We determine the share of N replaced by C at which Ta4Nb2N3 (Cm) has a volume per atom of 13.91 Å³. The tolerance is 0.02 Å³. Calculations use MACE-MPA-0 as implemented in MACE. Calculations are available only at 0, 33.3, 66.7 and 100 %.

At 33.3 %, the first calculation yields 13.80 Å³.
The result lies below the target. A second run at 0 % is needed to find the direction. It yields 13.64 Å³.
The last two runs define a straight line. This line meets the target at about 56 %. We use 66.7 %, the nearest available setting, and obtain 13.90 Å³.
With this result inside the tolerance, the search stops.

All runs are listed below in the order in which they were made.

```
share replaced (%)  volume per atom (Å³)
33.3                               13.80
0                                  13.64
66.7                               13.90
```